We want the uniaxial strain along z at which the shortest interatomic distance of CdS (wurtzite) reaches 2.583 Å, within 0.001 Å, and we find it with PBE calculations in the unnamed code. The settings we can actually compute are 0, +0.6, +1.2, +1.8, +2.4 and +3 %, and that is the full list.

We start at +1.2 % and get 2.574 Å. Right now we are too low. Here the physics helps: stretching a crystal usually moves its atoms apart. That points us to +2.4 %, which gives 2.583 Å. This one lands close enough to 2.583 Å, inside the tolerance, and the search ends.